**Finding the pressure that gives ScAs (rock salt) a chosen entropy at 298 K**

For ScAs (rock salt), we look for the pressure that gives an entropy at 298 K of 26.72 J/(K·mol of atoms), accepting a deviation of 0.20 J/(K·mol of atoms). The runs are done with VASP at the PBEsol level. Keep in mind that calculations are possible at 0, 5, 10 and 15 GPa and at no other settings.

Run 1 is made at 5 GPa. Result: 28.04 J/(K·mol of atoms).
That is too high. With one run we cannot tell which way to go, so a second run is made at 0 GPa. It gives 29.68 J/(K·mol of atoms).
The last two runs, joined by a straight line, point to roughly 9.0 GPa. At 10 GPa, the nearest setting available, the result is 26.76 J/(K·mol of atoms).
Since this value is within the tolerance, we stop here, after three runs.